The bulk modulus of crystals of space group P-4m2: locating a crystal with a wanted value

The task is to find which of 8 crystals of space group P-4m2 has a bulk modulus of 85 GPa, within 1 GPa. For this, the bulk modulus of one candidate after another is calculated with r2SCAN+rVV10, using the unnamed code.

Before the search is started, the known values of formation energy for the candidates are listed, taken from earlier calculations.

```json
[
  {"candidate": "CdCoSe2", "formation energy (eV/atom)": -0.243},
  {"candidate": "SiPbS4", "formation energy (eV/atom)": -0.346},
  {"candidate": "TiSiS4", "formation energy (eV/atom)": -1.016},
  {"candidate": "Li2MnCoP2", "formation energy (eV/atom)": -0.620},
  {"candidate": "ZnCoTe2", "formation energy (eV/atom)": -0.149},
  {"candidate": "ZnCoS2", "formation energy (eV/atom)": -0.541},
  {"candidate": "SiSnS4", "formation energy (eV/atom)": -0.576},
  {"candidate": "SiGeS4", "formation energy (eV/atom)": -0.606}
]
```

From earlier results it is known that, for crystals of space group P-4m2, the bulk modulus is mostly lower when the formation energy is higher. This rule, which is limited to crystals of space group P-4m2, is followed here.

1. The first candidate is ZnCoTe2, for which a bulk modulus of 22 GPa is obtained.
2. The value is too low. The next candidate is therefore Li2MnCoP2, whose formation energy of −0.620 eV/atom is lower, and 86 GPa is found for it.

This crystal is therefore the one that was looked for, and the search is complete.